Tuning the density of Si5Sn (I-4m2) by biaxial strain in the (001) plane

Using VASP 6.6.1 with LDA, the search determines the biaxial strain in the (001) plane at which the density of Si5Sn (I-4m2) equals 3.326 g/cm³, within a tolerance of 0.010 g/cm³. The available settings are -3, -1.5, 0, +1.5 and +3 %, and runs at any other setting are not possible.

At 0 %, the starting point, the result is 3.273 g/cm³. The value obtained so far is too low. Because stretching a crystal usually lowers its density, the search moves to -1.5 %, which gives 3.332 g/cm³. The result is within the tolerance, so the workflow accepts it and stops the search. An interpolation between the calculated points places the exact value of 3.326 g/cm³ at about -1.35 %.